For Si3N4 (I-43d) we are looking for the biaxial strain in the (001) plane that gives a volume per atom of 9.72 Å³, with a tolerance of 0.01 Å³. The calculations use PBEsol in SIESTA. The settings we can run are 0, +0.5, +1 and +1.5 %, and those are the only ones available to us.

At 0 %, our first calculation comes out at 9.67 Å³. The result is too low. It helps to recall that stretching a crystal usually gives it more volume. Following that, we try +0.5 %, which gives 9.72 Å³. This is close enough to 9.72 Å³, and we can stop after two runs.